**The volume per atom of GaAlP2 (R3m) as a function of biaxial strain in the (11-20) plane**

I now ask what biaxial strain in the (11-20) plane brings the volume per atom of GaAlP2 (R3m) to 22.862 Å³, allowing a tolerance of 0.050 Å³. To find out, I carried out a series of GFN1-xTB calculations in tblite. The available data are limited to the settings 0, +1, +2 and +3 %.

The run at 0 %, with which I began, gives 21.922 Å³. The search has so far produced a value that is too low. As stretching a crystal usually gives it more volume, the setting to try next is +2 %. Its result is 22.552 Å³. From the last two runs, a linear estimate puts the target at roughly +3.0 %. At +3 %, the nearest available setting, the result is 22.886 Å³. This meets the target of 22.862 Å³ within the tolerance, which concludes the search.